One candidate at a time, the Debye temperature is calculated with LDA in SIESTA 5.4.2 until one of 12 crystals that contain barium gives 539.73 K within 10.00 K.

Earlier calculations give the following volume per atom for the candidates.

| candidate | structure | volume per atom (Å³) |
|---|---|---|
| Ba3SrCl8 | Pm-3m | 29.329 |
| BaMoO3 | cubic perovskite | 12.712 |
| BaCaLi2H6 | Fm-3m | 10.561 |
| BaSrH4 | P4/mmm | 17.766 |
| Ba3SrF8 | Pm-3m | 17.654 |
| BaSrNb2O6 | P4/mmm | 12.973 |
| Ba3MgO4 | Pm-3m | 18.458 |
| BaAg2S2 | P-3m1 | 22.178 |
| Ba2ZrSnO6 | P4/mmm | 14.108 |
| Ba2GaSbO6 | P4/mmm | 12.987 |
| BaO | rock salt | 20.175 |
| BaNa2S2 | P-3m1 | 25.602 |

Guide for the search: in crystals that contain barium, earlier results pair a larger volume per atom mostly with a lower Debye temperature. First run on BaAg2S2: 225.18 K. A smaller volume per atom should raise the result. Candidate BaCaLi2H6 (10.561 Å³) gives 613.02 K. A straight line through the last two results puts the target at a volume per atom of about 12.756 Å³. Nearest among those left: BaMoO3 (12.712 Å³), giving 560.10 K. Straight-line estimate: volume per atom 13.540 Å³. Next: Ba2GaSbO6, at 12.987 Å³. Result 545.44 K. The target was 539.73 K, and this crystal meets it. Search stopped after four runs.